The aim was to find the biaxial strain in the (0001) plane at which the Debye temperature of SrMg2N2 (P-3m1) reached 591.17 K, within 0.80 K. Calculations with PBEsol in Quantum ESPRESSO were used. Runs were possible only at -0.8, 0, +0.8 and +1.6 %.

The search started at 0 %, which gave 596.42 K.

Since the result was too high and the direction was not yet known, a run at +0.8 % was added. It returned 590.88 K.

As this lay within the tolerance, the search stopped here, having used two runs.

Interpolated between runs, the setting for exactly 591.17 K was about +0.758 %.